### Worked example: the biaxial strain in the (001) plane at which GeSn (zinc blende) reaches a given in-plane stress

Worked exercise: using PBEsol in Quantum ESPRESSO, determine the biaxial strain in the (001) plane for which the in-plane stress of GeSn (zinc blende) equals 1.089 GPa to within 0.100 GPa. The calculations can be carried out only at the following settings: -1.6, -0.8, +0.8 and +1.6 %.

The first run, at +0.8 %, gives 0.565 GPa. Our value is too low at this stage. Since more stretching needs more tensile stress, the next setting to try is +1.6 %, and it gives 1.153 GPa. This lies within the tolerance, so we are finished after two runs. If we interpolate between the calculated points, exactly 1.089 GPa corresponds to about +1.513 %.